The question is at which thickness of a film with (10-10) faces the band gap of AlN (wurtzite) reaches 4.742 eV, within 0.010 eV. Calculations with PBE0@PBE in GPAW answer it. These calculations start from structures relaxed with PBEsol. The calculations cover only the settings 5.4, 8.1, 10.8 and 13.5 Å.

At 8.1 Å, the first run gives 4.550 eV. The value is too low. The direction is not yet known. A second run at 13.5 Å gives 4.742 eV. With this, the target is reached. Two runs were needed in total.